### Selecting a crystal from crystals that contain silicon by its mean nearest-neighbour distance

The question in this part is which of 13 crystals that contain silicon has a mean nearest-neighbour distance of 2.1618 Å, within 0.0300 Å, where the mean nearest-neighbour distance is calculated for one candidate at a time with PBEsol in Quantum ESPRESSO 7.5. The mean atomic mass of every candidate is already known and is listed in the table below.

```
candidate,structure,mean atomic mass (u)
HfSi5Ge3C3,P3m1,47.7
YInMoSiS8,I-4m2,48.7
Zr2TiTaSi4,Pmm2,65.5
TaSiC2,P3m1,58.3
Si3PbO8,Immm,35.0
ZrSi3Ge2C2,R3m,43.1
CdSiSbAs,I2_12_12_1,84.3
CoPtSi4,R-3m,61.1
LaNi2Si2,I4/mmm,62.5
HfCoNi2Si4,Pm,58.4
Hf3SiO8,Cmmm,57.6
SiGe3O8,R-3,31.2
Au2SiP2,Cmcm,96.8
```

Earlier results for crystals that contain silicon show that those with a higher mean atomic mass mostly also have a larger mean nearest-neighbour distance, and this trend was used to guide the choice of candidates. Starting with Si3PbO8, the mean nearest-neighbour distance comes out as 1.8136 Å. The value is below the target, so the search moves to a candidate with a higher mean atomic mass. This is HfCoNi2Si4, whose mean atomic mass is 58.4 u, and it gives 2.3169 Å. Drawing a straight line through the last two results, the target would be reached at a mean atomic mass of about 51.2 u, so the nearest remaining candidate, YInMoSiS8 (48.7 u), was calculated next and gives 2.2546 Å. As this is too high, a crystal with a lower mean atomic mass was needed, so ZrSi3Ge2C2 (mean atomic mass of 43.1 u) came next and gave 2.1436 Å. This is close enough to the target of 2.1618 Å, so this crystal is the one that was sought, found after four runs.